### Selecting a crystal from films that contain zinc by its band gap

In this protocol the band gap of 9 films that contain zinc is calculated one crystal after the other with PBEsol in Quantum ESPRESSO 7.5 until one of them reaches 1.765 eV within 0.090 eV. Earlier calculations provide the mean nearest-neighbour distance for every candidate, and these values are collected in the table below.

| candidate | crystal structure | film | mean nearest-neighbour distance (Å) |
|---|---|---|---|
| ZnCdHgSe3(11-20) | P3m1 | 6.3 Å | 2.5042 |
| Zn2Cd3S5(010) | Cm | 4.0 Å | 2.3251 |
| MgZn3O4(11-20) | P3m1 | 6.5 Å | 1.9036 |
| Zn2TeSe(11-20) | R3m | 8.3 Å | 2.4495 |
| ZnCrFeCo(110) | F-43m | 4.1 Å | 2.3518 |
| ZnSiP2(11-20) | R3m | 3.8 Å | 2.1956 |
| Na2ZnGeO4(010) | C222_1 | 7.7 Å | 1.8883 |
| ZnBeHgTe3(010) | Cm | 8.5 Å | 2.4980 |
| SrZnCuGe2(100) | I-4m2 | 8.5 Å | 2.5913 |

The choice of candidate follows a trend seen in earlier results for films that contain zinc: where the mean nearest-neighbour distance is larger, the band gap is mostly smaller.

1. The calculation for SrZnCuGe2(100), the first candidate, yields 0.000 eV.
2. This is too low, so the next candidate should have a smaller mean nearest-neighbour distance. We choose ZnSiP2(11-20), whose mean nearest-neighbour distance is 2.1956 Å, and obtain 1.516 eV.
3. Since the result lies below the target, we turn to a crystal with a smaller mean nearest-neighbour distance, namely MgZn3O4(11-20) at 1.9036 Å. It gives 1.802 eV.

That agrees with the target of 1.765 eV closely enough, so this is the crystal in question, and the search stops.